Which of 10 crystals of space group P4mm that contain nitrogen has a transverse speed of sound of 2.1 km/s, within 0.1 km/s? The transverse speed of sound is calculated with PBEsol in the unnamed plane-wave code, one candidate at a time.

The mean atomic mass of each candidate is already known and listed below.

```
candidate,mean atomic mass (u)
ZrHf2TiN4,69.0
HfTiCN,63.1
TiNbCN,41.7
Nb2Cr2CN,52.6
TiTaNb2N4,58.8
ZrTiNb2N4,47.6
Hf2TaWN2,125.0
Nb2W2CN,96.6
TaWMo2N2,97.5
Ta2SeSN2,83.5
```

For crystals of space group P4mm that contain nitrogen, earlier results indicate that the transverse speed of sound is mostly lower where the mean atomic mass is higher. The choice of candidates follows this trend. The search begins with ZrHf2TiN4, which gives 4.0 km/s. The result exceeds the target. Moving to a higher mean atomic mass, we take TaWMo2N2 (97.5 u), which gives 3.5 km/s. Too high. Next is Hf2TaWN2, whose mean atomic mass is higher at 125.0 u. Result: 2.1 km/s. This is the crystal the search was looking for.